**Control of the density of SiGe3 (C2/m) by the biaxial strain in the (100) plane**

The aim is to find the biaxial strain in the (100) plane that brings the density of SiGe3 (C2/m) to 4.723 g/cm³ within 0.010 g/cm³. We calculate this with PBEsol in GPAW 26.7.0. We compute this quantity only at -1.6, -0.8, 0, +0.8 and +1.6 %.

The search begins at 0 %, which yields 4.604 g/cm³.

The value so far is too low. Since stretching a crystal usually lowers its density, the next run uses -1.6 %, which gives 4.723 g/cm³.

With this value inside the tolerance around the target of 4.723 g/cm³, the search concludes.